Using LAMMPS with Stillinger-Weber, the maximum zone-centre phonon frequency without LO shift is calculated for candidates from 9 crystals that contain cadmium, one at a time, until one reaches 240.0 cm⁻¹ within 5.0 cm⁻¹.

The search is guided by the mean atomic mass, which is already known for all candidates:

```
candidate          mean atomic mass (u)
ZnCd4Se3S2 (Imm2)                  81.6
Cd6TeS5 (P3m1)                     80.2
Zn2Cd3Te3S2 (R3m)                  91.5
Cd2HgS3 (I-4m2)                    86.9
Cd4HgS5 (P6_3mc)                   81.1
Zn4CdTe4Se (Imm2)                  96.3
Cd3Te2Se (P3m1)                   111.9
CdHg4S5 (P3m1)                    107.5
Zn6Cd2SeS7 (P3m1)                  57.5
```

Earlier results for crystals that contain cadmium show that those with a higher mean atomic mass mostly have a lower maximum zone-centre phonon frequency without LO shift, and this guides the choice of candidates. First to be calculated is Zn4CdTe4Se, with a maximum zone-centre phonon frequency without LO shift of 300.5 cm⁻¹. This is too high, so a crystal with a higher mean atomic mass comes next: Cd3Te2Se, whose mean atomic mass is 111.9 u. It gives 237.3 cm⁻¹. That matches the target of 240.0 cm⁻¹ to within tolerance, so this crystal is the one sought, found after two runs.